The aim is to find which of 12 crystals of space group R3m that contain sulfur has a lattice parameter a of 3.8904 Å, to within 0.0200 Å. The lattice parameter a is calculated for one candidate at a time with PW91 in SIESTA 5.4.2. The table below gives the known mean atomic mass of every candidate.

| candidate | mean atomic mass (u) |
|---|---|
| Mg3Cd2TeS4 | 55.36 |
| MgHg4SeS4 | 103.39 |
| CdCu4S5 | 52.69 |
| Cd4HgS5 | 81.05 |
| Hg5SeS4 | 121.02 |
| Cd5SeS4 | 76.93 |
| MgZn4SeS4 | 49.30 |
| CrCuS2 | 44.92 |
| Zn3Cd2TeS4 | 67.68 |
| Mg5SeS4 | 32.87 |
| Zn5SeS4 | 53.41 |
| CdHgSeS | 106.01 |

Among crystals of space group R3m that contain sulfur, a higher mean atomic mass has mostly gone with a larger lattice parameter a in earlier results. The search uses this to pick the next candidate. Starting with CdCu4S5, the result is 3.7436 Å. The value is below the target. The next candidate has a higher mean atomic mass: Zn3Cd2TeS4, at 67.68 u, which gives 4.0732 Å. Drawing a straight line through the two latest results gives a mean atomic mass of about 59.37 u. Mg3Cd2TeS4, with 55.36 u, is the nearest of those remaining and gives 4.2183 Å. Against expectation, the value for Mg3Cd2TeS4 is further from the target, so the mean atomic mass is only part of the picture. As the result is too high, the search moves to a lower mean atomic mass, choosing Zn5SeS4 (53.41 u). This gives 3.8768 Å. The search is complete after four runs, as this is the crystal sought.